### Finding the pressure at which Si (Ia-3) reaches the wanted mean nearest-neighbour distance

This report tracks a search for the pressure that brings the mean nearest-neighbour distance of Si (Ia-3) to 2.3056 Å within 0.0010 Å, using EDIP in LAMMPS. The available settings are limited to 0, 1.5, 3 and 4.5 GPa.

The first run, at 0 GPa, gives 2.3230 Å.

So far the result is too high, and pressure usually brings the atoms closer together. The search therefore moves to 3 GPa, giving 2.3063 Å.

This is within tolerance of the target, so the search ends.